This brief records a search among 11 germanium-doped crystals for a substitution energy of 0.343 eV (tolerance 0.080 eV). Each candidate is calculated in turn with UPET 0.3.1 at the PET-OMat-S level. Earlier calculations provide the distance to the site's neighbours for every candidate, as given in the following table.

| candidate | crystal structure | defect | mean distance to neighbours (Å) |
|---|---|---|---|
| HfNi2Si2 | I4/mmm | Ge-doped, cell of 45 atoms | 2.333 |
| AgGaS2 | I-42d | Ge-doped, cell of 32 atoms | 2.307 |
| Si5PbC6 | Cm | Ge-doped, cell of 24 atoms | 2.026 |
| Si3Se2O4 | C2 | Ge-doped, cell of 27 atoms | 1.810 |
| TiNbAlC | P-6m2 | Ge-doped, cell of 32 atoms | 2.974 |
| NbPt2Si3 | Pmc2_1 | Ge-doped, cell of 24 atoms | 2.681 |
| MgCuBi | half-Heusler | Ge-doped, cell of 24 atoms | 2.582 |
| Ti4AlSbC2 | P-6m2 | Ge-doped, cell of 32 atoms | 3.013 |
| SrZn2P2 | P-3m1 | Ge-doped, cell of 30 atoms | 2.526 |
| In2SbAs | R3m | Ge-doped, cell of 28 atoms | 2.645 |
| GaBP2 | P3m1 | Ge-doped, cell of 36 atoms | 2.299 |

Among germanium-doped crystals, a larger distance to the site's neighbours has in earlier results mostly gone together with a lower substitution energy. The search makes use of this tendency.

Calculation begins with Ge-doped Si3Se2O4, which gives 1.738 eV. The value lies above the target. Moving to a larger distance to the site's neighbours, the next choice is Ge-doped SrZn2P2 (distance to the site's neighbours: 2.526 Å), with the result 1.603 eV. Since the value exceeds the target, the next candidate has a larger distance to the site's neighbours. This is Ge-doped Ti4AlSbC2 (3.013 Å), which yields −0.510 eV. A straight line through the last two results puts the target at a distance to the site's neighbours of about 2.816 Å. Of the remaining candidates, Ge-doped NbPt2Si3 comes closest (2.681 Å), and it gives 0.433 eV. Being too high, the last result points to a larger distance to the site's neighbours. Ge-doped TiNbAlC, with 2.974 Å, is calculated next and gives −0.420 eV. The search ends without a match. Based on the results so far and the rule guiding the search, the wanted crystal should have a distance to the site's neighbours between 2.681 Å and 2.974 Å, yet none of the untried candidates falls in that range. The closest result was that of Ge-doped NbPt2Si3, at 0.433 eV.